Which of the crystals of the Cu3Au type that contain iridium has the longitudinal speed of sound we want

We have 9 crystals of the Cu3Au type that contain iridium and want the one whose longitudinal speed of sound is 5.16 km/s, within 0.03 km/s. Each candidate gets its own PET-OMat-S calculation in UPET 0.3.1, one after another. From earlier calculations we already know the volume per atom of each candidate, which is listed here:

| candidate | volume per atom (Å³) |
|---|---|
| TaIr3 | 15.108 |
| Pd3Ir | 14.979 |
| CoIr3 | 13.649 |
| FeIr3 | 13.913 |
| HfIr3 | 15.588 |
| Co3Ir | 11.839 |
| ZrIr3 | 15.728 |
| ScIr3 | 15.357 |
| PdIr3 | 14.673 |

We lean on earlier results for crystals of the Cu3Au type that contain iridium here, which show that those with a larger volume per atom mostly also have a higher longitudinal speed of sound.

1. The first calculation is for ScIr3, and the result is 4.63 km/s.
2. The value is too low. The next choice is therefore ZrIr3, which has a larger volume per atom of 15.728 Å³, and its result is 5.15 km/s.

So this is the crystal we were looking for.